# Work function of TiAl2Ag (P4/mmm) as a function of thickness of a film with (110) faces

Problem: at which thickness of a film with (110) faces does the work function of TiAl2Ag (P4/mmm) reach 4.246 eV, within 0.008 eV? Calculations with PBE in CP2K answer this. The structures used here are those relaxed with PBEsol. Runs can be carried out at 4.1, 6.1, 8.1 and 10.2 Å and at no other setting.

The first run, at 8.1 Å, gives 4.228 eV. Too low. To find the direction, a second run follows at 10.2 Å, with the result 4.248 eV. This meets the target 4.246 eV within the tolerance. The search ends, having taken two runs.